Goal of this workflow: a density of 7.664 g/cm³ (within 0.004 g/cm³) for Nb12Al3In (Pmmm), reached by adjusting the strain along [010] under uniaxial stress. Each run is an r2SCAN calculation in VASP. The settings available for a run are -1.5, -0.75, 0, +0.75 and +1.5 %, and nothing in between.

Our first setting is 0 %, which gives 7.686 g/cm³.

We know that stretching a crystal usually lowers its density. With the current value too high, the workflow steps to +1.5 % and obtains 7.638 g/cm³.

The last two results, joined by a straight line, point to about +0.69 %. Running at the nearest available setting, +0.75 %, gives 7.663 g/cm³.

That is close enough to 7.664 g/cm³, and the search ends after three runs.